The aim is to find the pressure at which the mean nearest-neighbour distance of Mg3PbS4 (R3m) reaches 2.41 Å, within 0.01 Å. This is determined by calculations with PET-MAD-S 1.6+D3(BJ) in UPET. The admissible settings for a run are limited to 0, 1.5, 3, 4.5 and 6 GPa.

The initial run is made at 3 GPa and gives 2.45 Å.

At this stage the result was too high. It is known that pressure usually brings the atoms closer together. Accordingly, the search moved to 6 GPa, where the calculated value was 2.41 Å. This satisfies the tolerance. In total the search comprised two runs.